Which of 15 crystals of space group Fm-3m has a density of 5.60 g/cm³, within 0.50 g/cm³? The density is calculated for one candidate at a time with r2SCAN in the unnamed code. The table below gives the known mean atomic mass for every candidate.

| candidate | mean atomic mass (u) |
|---|---|
| Ba2ZrTiS6 | 60.61 |
| Ba2ScSnO6 | 53.43 |
| Ta3Ru | 160.98 |
| W3Mo | 161.87 |
| Rb2PtCl6 | 64.30 |
| Ta3Nb | 158.94 |
| Ba2ZrSnO6 | 58.06 |
| Ba2ZrTiSe6 | 88.76 |
| Ba2TiSnO6 | 53.72 |
| Ba2ScRuO6 | 51.67 |
| Ba2ScTiO6 | 46.35 |
| TiW3 | 149.85 |
| VW3 | 150.62 |
| Li3As | 23.94 |
| Ba2ZrTiO6 | 50.97 |

The selection is guided by a trend seen in earlier results for crystals of space group Fm-3m: those with a higher mean atomic mass tend to have a higher density.

The first result, for W3Mo, is 16.97 g/cm³.

The result is too high, so a crystal with a lower mean atomic mass is taken next: Ba2ScRuO6, with a mean atomic mass of 51.67 u. It gives 6.36 g/cm³.

From the last two results, a straight line indicates a mean atomic mass of roughly 43.78 u. Ba2ScTiO6, whose mean atomic mass of 46.35 u is nearest among those left, gives 5.65 g/cm³.

With this result inside the tolerance, the crystal is identified and the search stops.